**Finding a crystal with a wanted density of states near the Fermi level among films that contain nitrogen**

Among 11 films that contain nitrogen, I looked for one with a density of states near the Fermi level of 1.11 states/eV per atom, within 0.02 states/eV per atom, calculating the density of states near the Fermi level with PBE in VASP 6.6.1 for one candidate at a time. The following table gives the mean nearest-neighbour distance of the candidates, taken from earlier calculations.

\begin{tabular}{lrrr}
\hline
candidate & crystal structure & film & mean nearest-neighbour distance (Å) \\
\hline
Ti2TaN3(110) & – & 9 Å, Ta at the surface & 2.101 \\
TiMo3N2(100) & Imm2 & 8.5 Å & 2.060 \\
HfTiN2(110) & P4/mmm & 8.8 Å & 2.118 \\
Ti4Al2CN(10-10) & P-3m1 & 5.3 Å & 2.218 \\
HfN(110) & rock salt & 14.5 Å & 2.217 \\
ZrTi5N6(100) & C2/m & 19.5 Å & 2.104 \\
ZrHfCN(11-20) & P3m1 & 6.4 Å & 2.146 \\
Ru2N(11-20) & R-3m & 6.9 Å & 1.885 \\
Ta2N(10-10) & CdI2 type & 8.1 Å & 2.120 \\
Zr2HfN3(110) & I4/mmm & 6.9 Å & 2.212 \\
ZrN(001) & rock salt & 11.5 Å & 2.254 \\
\hline
\end{tabular}

The search was guided by a trend seen in earlier results for films that contain nitrogen, namely that a larger mean nearest-neighbour distance mostly comes with a lower density of states near the Fermi level.

The search began with TiMo3N2(100), which gave 0.79 states/eV per atom. To bring the value up, the next crystal needed a smaller mean nearest-neighbour distance. I took Ru2N(11-20), with 1.885 Å, and the result was 1.10 states/eV per atom. That result identifies the crystal I was looking for, and no further candidates were examined.